At what pressure does the Fermi velocity of Ba (bcc) reach 4.522 ×10⁵ m/s, within 0.040 ×10⁵ m/s? We answer this with PBEsol calculations in ABINIT. Keep the available settings in mind. They are 0, 1.5, 3 and 4.5 GPa, and nothing in between.

The first try is at 4.5 GPa, and it gives 4.706 ×10⁵ m/s. Since the first setting was at the end of the list and gave a value that is too high, the remaining settings all lie on one side. We take 3 GPa. The result is 4.505 ×10⁵ m/s. That falls within the tolerance. We are done after two runs.